Picking a crystal from crystals of three elements by its density

In this example we had 14 crystals of three elements and wanted to find one with a density of 3.72 g/cm³, within 0.30 g/cm³. We calculated the density with MACE-MPA-0 in MACE 0.3.16, one candidate at a time.

Before starting, we collected the known mean atomic mass of each candidate in a table.

```
candidate                  mean atomic mass (u)
TaVC2 (P4/mmm)                               64
GdAlO3 (cubic perovskite)                    46
SrZnS2 (R-3m)                                54
Ti2Al3Si (Amm2)                              34
Fe2Co3Ni3 (Fmmm)                             58
NiCu2Ag (I-4m2)                              73
Ga3AlN4 (R-3m)                               37
PbZrO3 (cubic perovskite)                    69
LiAsO3 (R-3)                                 26
TaV3C4 (P-6m2)                               48
AlH3Se3 (P2_12_12_1)                         38
Ta2NbN3 (Imm2)                               83
FeNi2Pd (I4/mmm)                             70
CoNiSi4 (P4/mmm)                             38
```

Among crystals of three elements, a higher mean atomic mass had mostly gone together with a higher density in earlier results. This pattern helped us decide which candidate to try.

The search started with Fe2Co3Ni3. The calculation gave 8.58 g/cm³.

The last value was too high, so we looked for a lower mean atomic mass. With 34 u, Ti2Al3Si fit, and it gave 3.68 g/cm³.

Ti2Al3Si met the target with 3.68 g/cm³. This took two runs in total.